The biaxial strain in the (0001) plane is sought at which the density of Co4SiGe3 (R3) comes to 8.60 g/cm³, to within 0.02 g/cm³. Runs use PBEsol with VASP 6.6.1. Calculations are available only at 0, +1, +2 and +3 %.

The first run, at +2 %, gives 8.37 g/cm³. So far the value is too low. It is known that stretching a crystal usually lowers its density. Accordingly 0 % is tried next and yields 8.60 g/cm³. With this run the target of 8.60 g/cm³ is reached within the tolerance, after two runs in all.